For SiC (zinc blende), the pressure that gives a lattice parameter a of 4.3357 Å within 0.0030 Å is determined with PET-OMat-S, using UPET. Only the settings 0, 3, 6 and 9 GPa are available for runs.

The first run, at 0 GPa, gives 4.3761 Å.

Because pressure usually shortens the lattice parameters, and the value so far is too high, the search was moved to 6 GPa. A value of 4.3377 Å was found. This is within the tolerance, and the search ends after two runs.